The aim is a crystal with a band gap of 2.58 eV, within 0.10 eV, chosen from 11 crystals of space group P-3m1. Candidates are calculated one by one with RPBE in PySCF 2.15.1. These values rest on structures that had already been relaxed, using PBEsol rather than the present method.

The following table gives the mean atomic mass of the candidates, which is known beforehand.

```
candidate  mean atomic mass (u)
YGaIn4N6                   58.5
Gd2O3                      72.5
Cd3SeS2                    80.1
Hg3SeS2                   124.1
Lu2SeO2                    92.2
Gd2SeO2                    85.1
YIn2N3                     60.1
BaSr2S3                    68.1
Y2SeO2                     57.8
Ga2O3                      37.5
Pb3SeS2                   127.4
```

Earlier results for crystals of space group P-3m1 show that those with a higher mean atomic mass mostly have a smaller band gap. I use this to guide my choice.

To begin, I calculate Hg3SeS2 and obtain a band gap of 0.00 eV. The value falls short, so I look for a lower mean atomic mass and pick BaSr2S3, at 68.1 u. Its result is 2.51 eV. The result lies within the tolerance of the target, which makes this the crystal I wanted.